Finding the right biaxial strain in the (0001) plane for a chosen volume per atom in BN (P6_3/mmc)

The question here is which biaxial strain in the (0001) plane brings the volume per atom of BN (P6_3/mmc) to 8.483 Å³, within 0.040 Å³. We answer it with LDA calculations in CP2K 2026.2. Results can be obtained for -1.5, 0, +1.5 and +3 % and nothing in between.

A first calculation at 0 % yields 8.784 Å³.
The value so far is too high. Since stretching a crystal usually gives it more volume, the next setting to try is -1.5 %, which gives 8.500 Å³.
This meets the target of 8.483 Å³ within the tolerance, so no further runs are needed. In all, the search took two runs.